## Searching crystals of four elements for a given effective hole mass

This entry searches 10 crystals of four elements for an effective hole mass of 1.378 mₑ within 0.090 mₑ, calculating one candidate at a time by PBE in SIESTA. The structures used here had been relaxed beforehand with PBEsol, not with the method of the calculations themselves.

From earlier calculations, the candidates have the band gaps shown here.

```
candidate   structure  band gap (eV)
NaLiNb2O6          R3           3.06
Sc2AlGaSb4       P3m1           0.67
HfSnPb2O6        I4mm           2.42
LaGa2BiO6       P-3m1           2.27
AlGa4As4P          Cm           1.18
KSc2AgTe4        P2/m           0.43
ZrTiPb2O6      P2_1/c           1.36
Sc2CuAgCl8        P-4           2.31
Zn3Hg2SeS4        R3m           0.76
SrHfAl2O6      P4/mmm           2.18
```

In earlier results for crystals of four elements, crystals with a larger band gap mostly had a larger effective hole mass. I rely on this when picking the next candidate. ZrTiPb2O6 comes first and gives 0.586 mₑ. The result stays under the target, so the next candidate should have a larger band gap. For SrHfAl2O6, with 2.18 eV, I get 0.828 mₑ. Since the result lies below the target, I choose a candidate with a larger band gap. It is Sc2CuAgCl8 (2.31 eV), and the result is 5.545 mₑ. The value exceeds the target. Next comes LaGa2BiO6, with a smaller band gap of 2.27 eV, and it gives 2.333 mₑ. After four runs, I have not found a suitable crystal. The results and the search rule place the band gap of the wanted crystal between 2.18 eV and 2.27 eV, and no candidate left untried lies in that interval. The nearest value I obtained was 0.828 mₑ, for SrHfAl2O6.